Runs with PBEsol in the unnamed code determine the uniaxial strain along z at which In2HgTe4 (I-4) has a volume per atom of 33.6 Å³, within 0.1 Å³. Runs are possible at -2.25, -1.5, -0.75 and 0 % only.

The initial setting is 0 %, and the result is 34.4 Å³.

The current value is too high. It is known that stretching a crystal usually gives it more volume. This points the search to -0.75 %, and the run there gives 34.1 Å³.

By a linear estimate from the last two runs, the target lies at about -2.00 %. At the nearest setting, -2.25 %, the result is 33.6 Å³.

This lies within the tolerance, so the search stops here.

For reference, the table lists each run in the order in which it was performed.

| strain (%) | volume per atom (Å³) |
|---|---|
| 0 | 34.4 |
| -0.75 | 34.1 |
| -2.25 | 33.6 |